For Cd2AsCl (R3m), we look for the biaxial strain in the (0001) plane at which the density equals 4.90 g/cm³ within 0.01 g/cm³. Each run uses PBEsol in VASP. We can run the calculation only at -2.4, -1.2, 0, +1.2 and +2.4 %.

At +2.4 %, the starting point, the calculation yields 4.71 g/cm³. So far the value is too low. Given that stretching a crystal usually lowers its density, the search turns to 0 %, where the calculation yields 4.83 g/cm³. The last two runs, joined by a straight line, point to roughly -1.4 %. We choose -1.2 %, the nearest available setting, and find 4.89 g/cm³. The value falls within the tolerance, which concludes the search.